**Matching a wanted volume per atom in GaIn3S4 (Cm) by changing the biaxial strain in the (100) plane**

The question is at which biaxial strain in the (100) plane the volume per atom of GaIn3S4 (Cm) reaches 24.7 Å³, within 0.1 Å³. I answer it with r2SCAN+D3(BJ) calculations in GPAW 26.7.0. I can run the calculations at -2, -1, 0, +1 and +2 % and at no other settings.

The first result, at 0 %, is 25.0 Å³.

The value so far is too high. Since stretching a crystal usually gives it more volume, I move to -1 %, which gives 24.7 Å³. This meets the target 24.7 Å³ within the tolerance, so no further runs are needed.